The task is to identify, from 11 crystals that contain manganese, a crystal whose formation energy equals -0.3023 eV/atom within 0.0100 eV/atom. I proceed candidate by candidate, calculating the formation energy with PBE in VASP. The table below gives the mean nearest-neighbour distance for each candidate, as obtained in earlier calculations.

| candidate | structure | mean nearest-neighbour distance (Å) |
|---|---|---|
| Mn4AlGaB4 | C2/m | 2.01 |
| MnCd3 | P4/mmm | 3.00 |
| MnFeNi3Pt3 | P4mm | 2.58 |
| Mg2MnB6 | C2/m | 1.96 |
| Mn2CdTe3 | P-6m2 | 2.92 |
| NbMnN | I-4m2 | 2.03 |
| VMn | CsCl type | 2.49 |
| MnCoB2 | I-4m2 | 1.96 |
| Na2MnZnBi2 | P-4m2 | 3.01 |
| MnZnTe2 | R3m | 2.70 |
| MnO2 | fluorite | 2.07 |

My choice is guided by earlier results for crystals that contain manganese, in which those with a larger mean nearest-neighbour distance mostly also show a higher formation energy.

I began with MnZnTe2, for which the formation energy comes out as -0.2699 eV/atom. The result is above the target. Moving to a smaller mean nearest-neighbour distance, I took MnFeNi3Pt3, at 2.58 Å, which gives -0.1868 eV/atom. The result for MnFeNi3Pt3 moved away from the target, contrary to the rule of thumb, so the mean nearest-neighbour distance is evidently not all that matters. I continue the search nonetheless. Since the value exceeds the target, the next candidate should have a smaller mean nearest-neighbour distance. I chose VMn (2.49 Å) and obtained -0.3063 eV/atom. With this, I have found the crystal sought. The search took three runs.